Screening crystals that contain germanium by formation energy

Which of 10 crystals that contain germanium has a formation energy of −1.41 eV/atom, within 0.10 eV/atom? Candidates are calculated one by one with PBEsol in VASP. Earlier calculations supply volume per atom for all candidates, listed below.

| candidate | structure | volume per atom (Å³) |
|---|---|---|
| ZrSi2GeSe8 | I-4 | 21.9 |
| TaVGe | P3m1 | 16.0 |
| HfGe2Pb | P-4m2 | 29.8 |
| TiGe4SnO12 | C2 | 13.2 |
| GeSn3F8 | C2 | 16.9 |
| Si5Ge3Sn2 | R3m | 23.2 |
| HfTi3Si2Ge2 | Pm | 15.6 |
| Si6GeSnO16 | C2 | 15.3 |
| ZnGeBi2O6 | R3 | 12.2 |
| Si2Ge3C | Imm2 | 17.6 |

For crystals that contain germanium, a larger volume per atom has mostly gone with a higher formation energy in earlier results. That trend steers the selection.

The first crystal calculated is HfTi3Si2Ge2, with a formation energy of −0.77 eV/atom.

The result is above target, so ZnGeBi2O6, with a smaller volume per atom of 12.2 Å³, is next. It gives −1.47 eV/atom.

This crystal meets the target within tolerance. The search stops here.